### Search over biaxial strain in the (001) plane for a target in-plane stress of Y3TaO7 (C222_1)

Target: in-plane stress of Y3TaO7 (C222_1) equal to 4.714 GPa, within 0.600 GPa. The biaxial strain in the (001) plane needed is found from MACE-MPA-0 calculations in MACE. Calculations can be carried out at -3, -1.5, +1.5 and +3 % and at no other settings.

Starting at +3 %, a value of 6.161 GPa is found.

The value so far is too high. Since more stretching needs more tensile stress, the next setting was taken on the side this indicates: +1.5 %, which gave 3.154 GPa.

The target of 4.714 GPa is bracketed by the results for +1.5 % and +3 %, and these settings are neighbours, but both results are outside the tolerance. The search therefore ends without a setting. The closest result is 6.161 GPa, obtained with +3 %. A straight line between the two results gives about +2.3 %.